The question addressed here is what biaxial strain in the (0001) plane gives Sn2TeSeS2 (P3m1) an in-plane stress of −1.72 GPa, to within 0.30 GPa. Each step is a calculation with PBE+D3(BJ), carried out in Quantum ESPRESSO 7.5. The available settings are limited to -2, -1, +1 and +2 %.

Starting at −1 %, the value obtained is −1.17 GPa.

The value so far is too high. Since more stretching needs more tensile stress, the next run used −2 %, which gave −2.43 GPa. Neither −2 % nor −1 % gives a result within the tolerance, although −1.72 GPa lies between them. Of the two, −1 % is nearer, with −1.17 GPa. A linear estimate between the two results puts the target at about −1.4 %.